Target: a minimum direct gap of 0.34 eV, within 0.05 eV, among 8 crystals that contain aluminium. Each candidate is calculated separately with PBE+D2 in Quantum ESPRESSO 7.5. Structures: relaxed earlier with PBEsol, then used as they were.

For reference, the mean atomic mass of each candidate, known beforehand:

```
candidate  structure  mean atomic mass (u)
Al2GaInS6      P-3m1                    43
Sc5AlN6         P31m                    28
AlIn5N6         P31m                    57
ScAlInN3        C2/m                    38
Y5AlN6          P31m                    46
Al2SbAs         P3m1                    63
InAlN2           R3m                    42
Al3AsP2         Imm2                    36
```

The choice leans on earlier results for crystals that contain aluminium, where a higher mean atomic mass has mostly meant a smaller minimum direct gap.

Starting with ScAlInN3, the calculated minimum direct gap is 2.11 eV. The result is above the target, so the next candidate should have a higher mean atomic mass. AlIn5N6 has 57 u and comes out at 0.35 eV. This result fits, so this crystal is the answer and the search ends.